At which pressure does the minimum optical phonon frequency of WSi2 (I4/mmm) come to 270.74 cm⁻¹, within 1.00 cm⁻¹? Calculations with PET-OMAD-S in UPET 0.3.1 answer the question. Runs exist only at the following settings: 0, 2.5, 5 and 10 GPa.

The search begins at 0 GPa, which gives 257.69 cm⁻¹. A value that is too low at the outermost setting leaves only one direction open. The search therefore tries 5 GPa next and obtains 270.17 cm⁻¹. This lies within the tolerance, so the search stops.